For AlN (zinc blende), the volume per atom depends on the share of Al replaced by Ga. The aim is to find the setting that gives 10.86 Å³ within a tolerance of 0.05 Å³, and SevenNet-l3i5 calculations in SevenNet are used for this. It is assumed that runs are possible at 0, 25, 50, 87.5 and 100 % and at no other settings.

At 50 %, the calculation yields 11.16 Å³. A value above the target is obtained, and a second point is needed to see the trend. At 100 %, the result is 11.76 Å³. A straight-line estimate from the last two runs gives approximately 25 %. The nearest possible setting, 25 %, is taken, and a value of 10.89 Å³ results. The value of 10.89 Å³ at 25 % is close enough to 10.86 Å³, so no further runs are required.